Goal: find the biaxial strain in the (001) plane at which the density of MnSi (P2_13) equals 6.21 g/cm³ to within 0.01 g/cm³. Method: PBEsol calculations in Quantum ESPRESSO 7.5. The available settings are -0.5, 0, +0.5 and +1 %. Values between them cannot be run.

Run 1 is at +1 % and gives 6.08 g/cm³. At this point the result is too low. It is known that stretching a crystal usually lowers its density. Applying this, the next setting is +0.5 %, and the run gives 6.13 g/cm³. A straight line through the last two runs reaches the target at about −0.30 %. The nearest available setting is −0.5 %, and it gives 6.21 g/cm³. The result meets the target of 6.21 g/cm³ within the tolerance. The search stops here.